At which biaxial strain in the (001) plane does the minimum direct gap of Cd4HgS5 (Imm2) reach 0.517 eV, within 0.006 eV? PBEsol calculations in GPAW answer this. The answer is limited to the computed settings, which are 0, +1, +2 and +3 %.

At 0 %, the starting point, the result is 0.645 eV. A value above the target at the end of the range leaves only one direction open. The run with +1 % comes next and gives 0.619 eV.

The last step went the right way but not far enough, so +2 % is next. It gives 0.566 eV. By linear estimate from the last two runs, the target lies near +2.9 %. The run at +3 %, the closest setting available, gives 0.517 eV. This meets the target: at +3 % the result is 0.517 eV, after four runs.